The question is at which share of Si replaced by Ge the lattice parameter b of ZrTi2NbSi4 (Pm) reaches 3.706 Å, within 0.001 Å. I answered it with calculations using PET-OMat-S in UPET. Runs were only possible at 0, 6.25, 12.5 and 25 %, so the answer is limited to those points.

At 25 %, the first calculation comes out at 3.717 Å.

With the first run at the end of the range already too high, the search could only move one way. Running 6.25 % gave 3.706 Å.

Close enough: the result is within tolerance, and two runs were needed in total.